## Searching over the biaxial strain in its plane for a wanted mean nearest-neighbour distance of BSb (single layer)

At which biaxial strain in its plane does the mean nearest-neighbour distance of BSb (single layer) reach 2.18 Å? We allow a tolerance of 0.01 Å and find the answer with PBE calculations in Quantum ESPRESSO 7.5. Only the following settings are open to us for calculations: 0, +1.2, +2.4 and +3.6 %. Any answer must come from one of these.

Our first calculation is at +2.4 %, and the result is 2.21 Å.
Let us use what we know from physics. The current value is too high, and stretching a crystal usually moves its atoms apart. That points us toward 0 %, and the calculation gives 2.15 Å.
The last two runs define a straight line, and that line reaches the target near +1.2 %. The closest setting on offer is +1.2 %. It gives 2.18 Å.
That result lies within the tolerance, and we can stop here. The search took three runs.